For Al2O3 (corundum), the shortest interatomic distance is to reach 1.877 Å, within 0.001 Å. The uniaxial strain along z needed for this is found with PBEsol calculations in the unnamed plane-wave code. Runs are available only at 0, +0.75, +1.5, +2.25 and +3 %.

The first setting is +2.25 %. It gives 1.873 Å. The result so far is too low. Since stretching a crystal usually moves its atoms apart, the next setting is +3 %. It gives 1.877 Å. This meets the target of 1.877 Å within the tolerance. The search is complete.